For Sc3Al2GaN6 (Cm), we look for the strain along [001] under uniaxial stress giving a transverse strain of -0.36 %, accepting results within 0.04 %. The calculations use r2SCAN in VASP. Runs are possible at -1.6, -0.8, +0.8 and +1.6 % and at no other setting.

At -1.6 %, the initial run yields 0.39 %. At this point the result is too high. It is known that a crystal that is stretched in one direction usually shrinks across it, so the search moves to +0.8 %, obtaining -0.18 %.

The last two runs, joined by a straight line, point to about +1.56 %. Running at the nearest available setting, +1.6 %, gives -0.35 %. With this value inside the tolerance, the workflow finishes.

A complete list of the runs, in chronological order, is given below.

```
strain (%)  transverse strain (%)
-1.6                         0.39
0.8                         -0.18
1.6                         -0.35
```